## Finding the pressure at which SrF2 (fluorite) reaches a target volume per atom

This search varies the pressure for SrF2 (fluorite) until its volume per atom comes within 0.08 Å³ of 16.13 Å³. Each run uses PBE in CP2K 2026.2. Runs are possible only at 0, 2, 4, 6 and 8 GPa.

At 0 GPa, the first result is 17.05 Å³.

Because pressure lowers the volume per atom, a value that is too high calls for a step toward 4 GPa. That run yields 16.14 Å³. That is within the tolerance. The search ends after two runs.